The question here is at which share of Pb replaced by Cd the volume per atom of Pb2SeS (P4/mmm) reaches 28.282 Å³, within 0.300 Å³. We answer it with PBEsol calculations in CP2K 2026.2. Runs can be done at 0, 25, 50, 75 and 100 %, but not at any setting in between or beyond.

Our starting point is 75 %, which gives 22.991 Å³. That is too low, and one run does not show which way to go, so a second run is made at 50 %. It gives 24.921 Å³. A linear estimate from the last two runs points to about 6 %. We use 0 %, the nearest setting we can run, and obtain 28.188 Å³. This result is close enough, so no further runs are needed.